Search over the thickness of a film with (010) faces for a desired mean nearest-neighbour distance of LiBC5 (Amm2)

The question here is at which thickness of a film with (010) faces the mean nearest-neighbour distance of LiBC5 (Amm2) reaches 1.433 Å, within 0.004 Å. We answer it with PET-MAD-S 1.6 calculations in UPET. The calculations are restricted to the following settings: 3.8, 7.6, 11.5 and 15.3 Å.

A first calculation at 7.6 Å gives a value of 1.479 Å.

This is too high, and a single run does not show which way to go. A second run at 3.8 Å gives 1.434 Å. This is within the tolerance of the target, so the search ends here.